### Finding the biaxial strain in the (001) plane at which AlCl3 (C2/m) reached a chosen band gap

Our goal was a band gap of 5.021 eV, within 0.003 eV, for AlCl3 (C2/m). The question was which biaxial strain in the (001) plane gave this, and we found out by calculation with PBE+D3 in CP2K 2026.2. We restricted ourselves to -2.4, -1.2, 0, +1.2 and +2.4 %, because no calculations could be carried out at any other setting.

Our first run was at 0 %. It gave 5.030 eV.

The result was too high. With only one point we could not know which way to go, so a second run at +1.2 % followed. It gave 5.023 eV.

This was within the tolerance, so the search stopped here.